### Tuning the maximum zone-centre phonon frequency without LO shift of WMo2Si6 (C222) through the strain along [010] under uniaxial stress

This study searches for the strain along [010] under uniaxial stress that brings the maximum zone-centre phonon frequency without LO shift of WMo2Si6 (C222) to 421.53 cm⁻¹, to within 1.00 cm⁻¹, using PBEsol calculations in GPAW 26.7.0. Only the settings -4.5, -3, -1.5 and 0 % were available for the runs.

We start at -4.5 %, where the calculation yields 461.91 cm⁻¹.

The opening run sat at one end of the available settings, and the value it produced was too high. The remaining candidates all lie on one side, so -1.5 % comes next. Its result is 424.97 cm⁻¹.

The last step brought the value closer but not far enough, so 0 % is tried next, with a result of 422.12 cm⁻¹.

The result lies within the tolerance, and the search is complete after three runs.